For TiSi (Cmmm), we want a minimum optical phonon frequency of 123.88 cm⁻¹ (within 0.50 cm⁻¹) and ask which biaxial strain in the (001) plane gives it. Calculations with PBE in GPAW were used to find out. The runs were limited to -1.5, 0, +1.5 and +3 %, so no other settings were available to us.

We started at +1.5 % and got 125.76 cm⁻¹.

The result is too high. With only one point the direction is unclear, so we checked −1.5 % as well: 134.32 cm⁻¹.

The direction was wrong. On the other side, at +3 %, the result is 123.67 cm⁻¹.

This is close enough to 123.88 cm⁻¹, and we are done after three runs.

Between the runs we made, exactly 123.88 cm⁻¹ should be reached near +2.85 %.

All of the runs described so far are summarised in the table below, in the order in which they were made.

| strain (%) | min. optical phonon at Γ (cm⁻¹) |
|---|---|
| 1.5 | 125.76 |
| −1.5 | 134.32 |
| 3 | 123.67 |